Using GFN1-xTB in tblite, I look for the biaxial strain in the (001) plane at which Si7Sn2C (Cm) reaches a density of 3.556 g/cm³, within 0.010 g/cm³. I can run calculations only at the following settings: -2.4, -1.2, 0, +1.2 and +2.4 %.

My first run is at −2.4 %. It gives 3.696 g/cm³.
My current result is too high, and stretching a crystal usually lowers its density. I therefore chose −1.2 % and obtained 3.644 g/cm³.
From a straight line through the last two points, the target lies at roughly +0.8 %. I use +1.2 % and get 3.530 g/cm³.
The target lies between the results at −1.2 % and +1.2 %, so I run 0 %, between them. It gives 3.588 g/cm³.
Outcome: no suitable setting. 0 % and +1.2 % are neighbouring settings whose results enclose 3.556 g/cm³, but each misses the tolerance. Best of the two is +1.2 % (3.530 g/cm³). By linear interpolation the target would be met at about +0.7 %.